A crystal with the wanted shear modulus among crystals that contain silver

We look for a crystal among 11 crystals that contain silver with a shear modulus of 7.69 GPa, to within 1.00 GPa. Each run covers one candidate, with PET-OMAD-S in UPET 0.3.1. Earlier calculations have already provided the formation energy of every candidate:

```
candidate	structure	formation energy (eV/atom)
NaAgCl2	Amm2	-1.082
ZnCuAgSnTe4	Ama2	-0.131
ZnAg6Sn	Pmm2	-0.033
Al3Cu2Ag	P2/m	-0.122
NaLiAg6I8	F-43m	-0.547
Ag3Sn	Cu3Au type	-0.034
Li2AgSn	Heusler	-0.320
Ag2PdSn	Pmmn	-0.216
CuAg11Sn4	Fmm2	-0.029
InTlAg2I4	I422	-0.461
Zr4AgAu	P4/mmm	-0.273
```

In earlier results for crystals that contain silver, the shear modulus is mostly higher where the formation energy is higher. This is used to pick candidates.

The first candidate is ZnAg6Sn, with a shear modulus of 26.83 GPa.

This is too high, so next is a crystal with a lower formation energy: NaLiAg6I8, with -0.547 eV/atom. It gives 4.23 GPa.

A straight line through the last two results puts the target at a formation energy of about -0.468 eV/atom. Of the remaining candidates, InTlAg2I4 comes nearest (-0.461 eV/atom) and gives 7.74 GPa.

At 7.74 GPa, InTlAg2I4 meets the target after three runs.